We search for the biaxial strain in the (001) plane that sets the mean nearest-neighbour distance of CoGe2 (rutile) to 2.3300 Å within 0.0020 Å. Each run uses r2SCAN in GPAW 26.7.0. Calculations are available only at 0, +1, +2 and +3 %.

The first run, at 0 %, gives 2.2807 Å. The result to date is too low. The next step follows from the fact that stretching a crystal usually moves its atoms apart. Setting +2 % gives 2.3118 Å.

A linear estimate places the target near +3.2 %. The closest available setting is +3 %. The run gives 2.3286 Å. The search is complete after three runs, as this result lies within the tolerance.